Finding the shear strain between [001] and [110] that gives AlNi (CsCl type) the mean nearest-neighbour distance we want

We want the shear strain between [001] and [110] at which the mean nearest-neighbour distance of AlNi (CsCl type) reaches 2.388 Å, within 0.004 Å, and we find it with HSEsol calculations in the unnamed plane-wave code. The runs are limited to 0, +2.25, +4.5 and +6.75 %, and nothing in between.

We start at 0 % and get 2.464 Å. Starting at an end of the range, we get a value that is too high. That leaves one direction to search in. +2.25 % comes next and gives 2.438 Å. If we draw a straight line through the last two points, it reaches the target near +6.6 %. We run the closest available setting, +6.75 %, and get 2.386 Å. Close enough: the result sits within the tolerance, so the search ends here.